**Selecting from crystals of space group C222 a crystal of given formation energy**

Which of 15 crystals of space group C222 attains a formation energy of 0.240 eV/atom, within a tolerance of 0.030 eV/atom? Candidates are calculated in turn, at the PBE level in VASP 6.6.1.

From earlier work, the volume per atom is available for each of the candidates, and is collected in the following table.

| candidate | volume per atom (Å³) |
|---|---|
| Ti2NbVSi8 | 13.9 |
| TiTaV2Si8 | 13.6 |
| ZrHfNb2O8 | 13.9 |
| In8AuPd | 25.3 |
| Al8CuAg3 | 17.2 |
| AuPdPb8 | 29.5 |
| TiVW2N2 | 11.7 |
| Zr6Hf2Co3Ni | 18.2 |
| In2SbAs | 25.9 |
| HfTi3Si8 | 14.7 |
| AlGa5As6 | 23.7 |
| Sn2Se6C | 35.1 |
| AlGa2In3As4P2 | 25.5 |
| Mn2SeS | 22.4 |
| Ti2NbSi6 | 14.4 |

For crystals of space group C222, previous results indicate that the formation energy tends to be higher when the volume per atom is larger. This tendency informs which candidate is tried. The first candidate is AlGa2In3As4P2, whose formation energy comes out at -0.303 eV/atom. The next candidate, AuPdPb8, has a larger volume per atom, namely 29.5 Å³, since the last result was too low. Its value is -0.077 eV/atom. Joining the last two results by a straight line suggests a volume per atom near 35.1 Å³. Among those left, Sn2Se6C (35.1 Å³) is the nearest and gives 0.241 eV/atom. This is the crystal that was looked for, and no further candidates need be examined.